Using the unnamed code with r2SCAN+D3(BJ), we search for the thickness of a film with (11-20) faces at which the ionisation energy of GaInP2 (P3m1) equals 5.739 eV, allowing 0.020 eV. Runs can be performed at 4, 6, 8 and 10 Å, but not at any intermediate setting.

The first calculation, at 8 Å, yields 5.634 eV. Too low so far. To see which way to move, we add a run at 4 Å, giving 5.875 eV. The target lies between the results at 4 Å and 8 Å, so we try 6 Å in between, which gives 5.735 eV. This is within the tolerance, so the search ends here after three runs.